Using RPBE in GPAW, we search for the biaxial strain in the (0001) plane at which the band gap of C (P6_3/mmc) equals 3.497 eV within 0.010 eV. The available runs cover -0.8, 0, +0.8 and +1.6 %, and no other settings.

We start at 0 % and get 3.456 eV. This value is below the target. With only one point, the direction is not yet clear, so we try +0.8 % next and get 3.522 eV. None of the available settings works. The results for the neighbouring settings 0 % and +0.8 % lie on either side of 3.497 eV, each outside the tolerance. The best we can offer is +0.8 %, at 3.522 eV. A straight line between the two results gives about +0.50 % for the target.